The question here is at which biaxial strain in the (010) plane the band gap of SnSiO4 (Cmmm) reaches 4.6 eV, within 0.1 eV. Calculations with G0W0@PBE in VASP 6.6.1 are used to answer it. All structures were first relaxed with PBEsol and then used as they were. Calculations are available only at the following settings: -1.2, 0, +1.2 and +2.4 %.

Starting at 0 %, the result is 4.2 eV.
The value is too low, and the direction to move is not yet known, so a second run follows at +2.4 %. It yields 3.4 eV.
A linear estimate from the last two points puts the target near -1.2 %, so we run at -1.2 %, the closest setting, and obtain 4.6 eV.
That is close enough to the target of 4.6 eV, and the search stops.